### Selecting among crystals of space group P4/mmm by bulk modulus

To find a crystal with a bulk modulus of 119 GPa within 3 GPa among 13 crystals of space group P4/mmm, candidates are calculated one after another with PET-OMat-S in UPET. Earlier calculations provide the mean nearest-neighbour distance of all candidates, as summarized below.

| candidate | mean nearest-neighbour distance (Å) |
|---|---|
| SrFe2SnO6 | 2.10 |
| Ti3AlCu2 | 2.71 |
| MnAl2W | 2.74 |
| Mg6CuAu | 2.98 |
| NiCu2Ru | 2.54 |
| Mn6PtOsN2 | 2.08 |
| Ba2VAsO6 | 2.15 |
| Ti3Co | 2.65 |
| Mn6GePb | 2.57 |
| K2NbVO6 | 2.11 |
| W2MoO9 | 1.92 |
| SrGaNO2 | 2.16 |
| MnFe5CoNi | 2.45 |

The choice is guided by earlier results for crystals of space group P4/mmm: in these, a larger mean nearest-neighbour distance mostly comes with a lower bulk modulus.

1. Calculation starts with Ba2VAsO6, whose bulk modulus comes out at 129 GPa.
2. Since the result exceeds the target, the next choice is SrGaNO2, whose mean nearest-neighbour distance of 2.16 Å is larger. It yields 117 GPa.

With this result the crystal sought is found, and no further candidates are examined.